### WMoSi4 (C2/m): mean nearest-neighbour distance against thickness of a film with (100) faces

Question: at which thickness of a film with (100) faces does the mean nearest-neighbour distance of WMoSi4 (C2/m) reach 2.568 Å, within 0.003 Å? We answer this with PBE calculations in GPAW. Runs can be done at 3.9, 7.9, 11.8 and 15.7 Å and nowhere else. Any answer has to come from one of these settings.

At 3.9 Å, the first calculation gives 2.513 Å. Run one sat at the edge of the available settings. The value it gave was too low. So the search can only move one way from here. Next up is 11.8 Å, which gives 2.569 Å. That is within the tolerance of the target. The search ends here.